Which of 13 crystals that contain germanium has a Young's modulus of 47.64 GPa, within 9.00 GPa? Candidates were calculated one at a time with SevenNet-l3i5 in SevenNet.

The candidates, with their volume per atom from earlier calculations, were as follows.

\begin{tabular}{lr}
\hline
candidate & volume per atom (Å³) \\
\hline
Sc4AlGeC2 (P-6m2) & 17.24 \\
MgTiGeO5 (Amm2) & 11.41 \\
Ni3PdSi3Ge (Pm) & 13.24 \\
NiPt3Si2Ge2 (Pm) & 15.25 \\
NiIrGe (P4/nmm) & 13.48 \\
Mg2SiGeO6 (Cc) & 11.75 \\
Si3Ge3N8 (C2) & 10.63 \\
NiPdPt2Ge4 (P2\_1) & 16.04 \\
Si2Ge3Sn2C (Cmm2) & 21.97 \\
Sr2SiGeO6 (Pmma) & 10.77 \\
W2SiGeO8 (Cmm2) & 10.57 \\
SiGeSn2 (P3m1) & 28.29 \\
Li2TaNbGe2O10 (P2\_1/m) & 12.73 \\
\hline
\end{tabular}

The candidates were ordered using earlier results for crystals that contain germanium: in those, a larger volume per atom mostly meant a lower Young's modulus.

The search began with MgTiGeO5, which gave 176.31 GPa. This was too high, so a crystal with a larger volume per atom came next: Sc4AlGeC2, whose volume per atom was 17.24 Å³. It gave 143.96 GPa. Too high, so the search moved to a larger volume per atom, choosing Si2Ge3Sn2C at 21.97 Å³. It gave 67.88 GPa. The result was too high. Next came SiGeSn2, with a larger volume per atom of 28.29 Å³, which gave 47.57 GPa. This crystal met the target within the tolerance, so the search ended here.